Finding the biaxial strain in the (001) plane that gives ZrTi3S8 (C222) its desired volume per atom

The aim here is to find the biaxial strain in the (001) plane at which ZrTi3S8 (C222) attains a volume per atom of 20.749 Å³, to within 0.020 Å³. The answer comes from calculations with MACE-MPA-0, run in MACE 0.3.16. Calculations are available only at the following settings: -1.5, -1, -0.5 and 0 %.

At -1 %, the starting point, the calculation returns 20.875 Å³. It is well established that stretching a crystal usually gives it more volume. As the current result was too high, the setting -1.5 % was the sensible next choice, and it returned 20.747 Å³. That is close enough to the target of 20.749 Å³, so the search stops after two runs.